### Density of La2VMoN4 (P-6m2) versus biaxial strain in the (0001) plane: search for a target value

The aim is to find the biaxial strain in the (0001) plane at which the density of La2VMoN4 (P-6m2) reaches 7.979 g/cm³, within 0.010 g/cm³. Calculations with PBEsol in Quantum ESPRESSO 7.5 are used. The available settings are limited to 0, +1, +2 and +3 %.

A first run at 0 % gives 8.250 g/cm³. The result so far is too high. The search continues on the side indicated by the fact that stretching a crystal usually lowers its density, with +2 % giving 8.061 g/cm³.

A linear estimate from the last two runs gives about +2.9 %. The closest setting available is +3 %, which yields 7.978 g/cm³. The result is within tolerance, which ends the search after three runs.